Finding the biaxial strain in the (001) plane that gives SiGeO4 (Cmmm) a chosen minimum direct gap

The question here is at which biaxial strain in the (001) plane the minimum direct gap of SiGeO4 (Cmmm) reaches 2.42 eV, within 0.03 eV. I answered it with PBE calculations in CP2K 2026.2. We were limited to runs at -3, -1.5, 0, +1.5 and +3 %.

The first run, at -1.5 %, gives 2.60 eV.

This is too high. One result is not enough to tell which way to change the setting. I therefore tried -3 %, which gives 2.81 eV.

The last two runs define a straight line. This line reaches the target at roughly -0.2 %. The run at the nearest setting, 0 %, gives 2.43 eV.

This value is close enough to 2.42 eV. No further runs are needed.